**Finding the pressure that gives SrTi2SnO6 (P4/mmm) the mean nearest-neighbour distance I want**

The question is at which pressure the mean nearest-neighbour distance of SrTi2SnO6 (P4/mmm) reaches 2.1029 Å, within 0.0010 Å, and PBEsol calculations in GPAW are used to find it. Runs are only possible at 0, 2, 4 and 8 GPa, so the answer has to come from one of those settings.

Starting at 0 GPa, the calculation yields 2.1105 Å. Because pressure usually brings the atoms closer together, a result that is too high points toward 4 GPa. Running that setting gives 2.0962 Å. Following a linear estimate based on the last two runs, the target lies near 2.1 GPa. The nearest available choice, 2 GPa, gives 2.1032 Å. The result is within the tolerance, which ends the search after three runs.

Putting the runs together in the order they were made gives the following table.

```
pressure (GPa),mean nearest-neighbour distance (Å)
0,2.1105
4,2.0962
2,2.1032
```